At what share of Si replaced by Ge does the band gap of Si3N4 (I-43d) reach 2.019 eV, to within 0.100 eV? Calculations with r2SCAN in VASP answer the question. The crystal structures had already been relaxed with PBE before these calculations were made. Only certain settings are open to the calculations here, namely 0, 16.7, 66.7, 83.3 and 100 %.

At 66.7 %, the starting point, the result is 2.807 eV. That is too high, and a single run does not show which way to go, so a second is made at 0 %. It gives 4.644 eV. A straight line through the last two runs reaches the target at about 95 %. The nearest available setting is 100 %, which gives 1.998 eV. That is within the tolerance, so the search stops here.